Finding the biaxial strain in the (001) plane that gives CaMgB8 (Pmn2_1) its wanted volume per atom

Which biaxial strain in the (001) plane gives CaMgB8 (Pmn2_1) a volume per atom of 9.35 Å³, within 0.01 Å³, is the question here, and calculations with PBE in VASP settle it. We restrict the runs to -1.5, -1, -0.5 and 0 %, and no intermediate settings are computed.

At 0 %, the first calculation yields 9.42 Å³.

The current result is too high, and stretching a crystal usually gives it more volume. The next run therefore uses -1 % and yields 9.28 Å³.

A linear estimate places the target at about -0.50 %. Taking the nearest available setting, -0.5 %, we obtain 9.35 Å³.

This is within the tolerance of the target value, so the search ends.